The aim here is to find the share of Hf replaced by Zr at which Hf3CN2 (P2_1/m) has a volume per atom of 12.334 Å³, give or take 0.030 Å³. Each run uses r2SCAN in VASP. The available settings are limited to 0, 33.3, 50, 83.3 and 100 %.

We start at 50 %, which gives 12.116 Å³. The value is too low so far. One run is not enough to tell which direction helps, so we try 33.3 % next, which gives 12.011 Å³. Drawing a straight line through the last two results puts the target near 85 %. We run the nearest available setting, 83.3 %, and get 12.314 Å³. Close enough to 12.334 Å³, so no further runs are needed.